**Searching crystals of space group I4/mmm that contain germanium for a target density**

Which of 10 crystals of space group I4/mmm that contain germanium has a density of 11.76 g/cm³, within 0.20 g/cm³? Each candidate is calculated in turn. The calculations use CHGNet 0.3.0 in the chgnet package. The table below gives the known mean atomic mass of each candidate.

```
candidate  mean atomic mass (u)
LaCo2Ge2                  80.41
WGe2                     109.70
Ba2GeO4                   58.76
SrNi2Ge2                  70.05
YNi2Ge2                   70.31
Ge                        72.63
Ca2GeO4                   30.97
MoGe2                     80.40
LaNi2Ge2                  80.31
CaMn2Ge2                  59.04
```

Among crystals of space group I4/mmm that contain germanium, a higher mean atomic mass mostly goes with a higher density. Earlier results show this. The choice of candidate follows from it.

The first candidate is Ge. Its density comes out at 4.85 g/cm³. This lies below the target. The search moves to a higher mean atomic mass. The candidate is WGe2 (109.70 u), and it gives 11.76 g/cm³. It matches the target of 11.76 g/cm³. The search stops after two runs.